Search among crystals of three elements for a target minimum direct gap

Among 9 crystals of three elements, a crystal with a minimum direct gap of 1.223 eV, to within 0.100 eV, was sought. Candidates were calculated one after another with HSE06@PBE, using GPAW. The atomic positions and cell shapes were taken from an earlier relaxation with PBE+D3(BJ). The mean atomic mass of each candidate was already known and is listed in the following table.

| candidate | structure | mean atomic mass (u) |
|---|---|---|
| Ga2PBr | R3m | 63 |
| Mo4Te3S5 | Cm | 77 |
| CdSn3O4 | P4mm | 67 |
| Bi2Te2O | P4/nmm | 138 |
| NbBiBr8 | C2/m | 94 |
| K3HI2 | P4/mmm | 62 |
| BiSbTe3 | P2_1/m | 143 |
| LiBiBr4 | C2/m | 89 |
| AlHO2 | Cmc2_1 | 15 |

Earlier work on crystals of three elements had shown a general tendency for a higher mean atomic mass to accompany a smaller minimum direct gap, and the search followed this tendency. The first calculation, for AlHO2, yielded 7.228 eV. The value lay above the target, so the search moved to a higher mean atomic mass. For Bi2Te2O, with 138 u, the calculation gave 1.211 eV. The value agreed with the target of 1.223 eV, so this crystal was taken as the one sought.